# Finding the biaxial strain in the (001) plane at which HfNb2Pb3O9 (Cmmm) reaches a target in-plane stress

At which biaxial strain in the (001) plane does the in-plane stress of HfNb2Pb3O9 (Cmmm) come to −7.947 GPa, within 1.000 GPa? This was determined from r2SCAN calculations in VASP. Within this study, runs can be made at -2.4, -1.2, +1.2 and +2.4 % and at no other setting.

We started at +1.2 %, which gives 4.303 GPa. At this stage the result was too high. It is known that more stretching needs more tensile stress, so −1.2 % was chosen next, giving −4.969 GPa. From a straight line through the two most recent points, the target lies at roughly −2.0 %. At −2.4 %, the closest setting available, we obtain −10.645 GPa. Between the adjacent settings −2.4 % and −1.2 % the result passes through the target of −7.947 GPa, yet neither falls within the tolerance. −2.4 % gives the nearest value, −10.645 GPa. Interpolating linearly, the target would be met at about −1.8 %.